Search over strain along [010] under uniaxial stress for the target Fermi velocity of TaRe (Cmmm)

At which strain along [010] under uniaxial stress does the Fermi velocity of TaRe (Cmmm) come to 7.049 ×10⁵ m/s, within 0.005 ×10⁵ m/s? Calculations with LDA in VASP answer this. Calculations can be carried out for -0.5, 0, +0.5 and +1 % only, and at no other setting.

The first run, at 0 %, gives 7.133 ×10⁵ m/s. The result is above the target. A second run at -0.5 % is needed to see which way to go, and it gives 7.145 ×10⁵ m/s. Since the last step moved away from the target, the next setting is +0.5 %, on the other side. The result is 7.097 ×10⁵ m/s. The step was too small. Going further, to +1 %, gives 7.046 ×10⁵ m/s. This satisfies the tolerance, so no further runs are needed. Total: four runs. Interpolated between runs, the value would be exactly 7.049 ×10⁵ m/s at roughly +0.971 %.